The question here is which of the 14 crystals that contain carbon comes to a density of 3.830 g/cm³, to within 0.200 g/cm³. Calculations are done one candidate at a time, with PBE in VASP 6.6.1.

Each candidate's mean atomic mass, known in advance, is as follows.

| candidate | mean atomic mass (u) |
|---|---|
| SiGe5C6 (P3m1) | 38.6 |
| CO2 (P3_121) | 14.7 |
| C3BrN (Pm-3m) | 26.0 |
| TiC3 (P4/mmm) | 21.0 |
| P4C (Im-3m) | 27.2 |
| TiC (Pm-3m) | 29.9 |
| TiC3 (ReO3 type) | 21.0 |
| Zr5TiC6 (P4/mmm) | 48.0 |
| Nb3C5 (P4/mmm) | 42.3 |
| Zr4HfC3 (P-43m) | 72.4 |
| Si2C (antifluorite) | 22.7 |
| Sr2WPb3C2 (P-4m2) | 125.6 |
| ZrHf2C3 (I4/mmm) | 80.7 |
| ZrC4 (I4/m) | 27.9 |

The choice was guided by earlier results for crystals that contain carbon: where the mean atomic mass is higher, the density is mostly higher as well.

First candidate: P4C, 3.371 g/cm³.

Too low. Moving to a higher mean atomic mass, the search takes TiC, at 29.9 u, which returns 3.872 g/cm³.

This crystal is therefore the one sought, and the search ends here.